## Searching crystals that contain lanthanum for a wanted formation energy

The task: among 16 crystals that contain lanthanum, find one with a formation energy of -0.7470 eV/atom, within 0.1000 eV/atom. Each candidate takes a PBEsol calculation in VASP, run one after another.

Earlier calculations give the mean nearest-neighbour distance of each candidate:

```
candidate   structure  mean nearest-neighbour distance (Å)
LaMgPO           R-3m                               2.4327
LaYGa2O6          R32                               2.0347
RbLaV2O6        Fm-3m                               2.0759
Ba2LaAg3O7       Pmmm                               2.2060
La4B2O5          C2/m                               1.9336
LaScAl4         F-43m                               2.9250
LiLaVAs2         Pmmm                               2.6641
La2ZnSiO6      P4/mmm                               1.9866
LaY3Al4O12      Im-3m                               2.0011
NaLa2FeO6         R-3                               1.9874
LaCeFe2Si2       P4mm                               2.5115
La2I3Br3          P-6                               3.1636
La3MgO          Pm-3m                               2.7310
LaAuSb2        P4/nmm                               3.0093
CaLa2HfO6      P2_1/c                               2.1522
LiLaV2O7        I-4m2                               1.9017
```

Earlier results show a rule for crystals that contain lanthanum: if the mean nearest-neighbour distance is larger, the formation energy is mostly higher too. The choice follows this rule.

1. We start with La3MgO. Its formation energy comes out as -1.2570 eV/atom.
2. The result is below the target, so we move to a larger mean nearest-neighbour distance. The crystal LaAuSb2, at 3.0093 Å, gives -0.8081 eV/atom.

That meets the target: LaAuSb2 gives -0.8081 eV/atom. The search took two runs.